Calculations with PBEsol in VASP 6.6.1, one candidate at a time, are used to find which of 11 crystals that contain indium has a shear modulus of 33.57 GPa, allowing 4.00 GPa.

What earlier calculations tell us about the formation energy of the candidates is summarised in this table.

```
candidate    structure  formation energy (eV/atom)
YAl2InN4          C2/m                       −0.98
Al4InN5           R-3m                       −1.00
Sc3Ga2InN6        P3m1                       −1.05
AlGa2In3Sb6       C222                       −0.08
In2Ni3Sb        P6/mmm                       −0.20
In2AsP            R-3m                       −0.04
Al2InP3           P3m1                       −0.43
InTe              Pnnm                       −0.27
InAg2Au           P3m1                       −0.01
Ba2InSbO6       P4/mmm                       −2.22
InB2P3           I-4m2                       −0.05
```

Earlier results for crystals that contain indium offer a useful guide: among them, a higher formation energy mostly goes with a lower shear modulus. That pattern shapes the choice of which candidate to try. For InB2P3, the first crystal tried, the result is 71.90 GPa. That is too high, so the next candidate should have a higher formation energy: InAg2Au, with −0.01 eV/atom. It gives 25.51 GPa. That is too low, so the next candidate should have a lower formation energy: In2AsP, with −0.04 eV/atom. It gives 32.19 GPa. This is within the tolerance of the target value, so this crystal is the answer.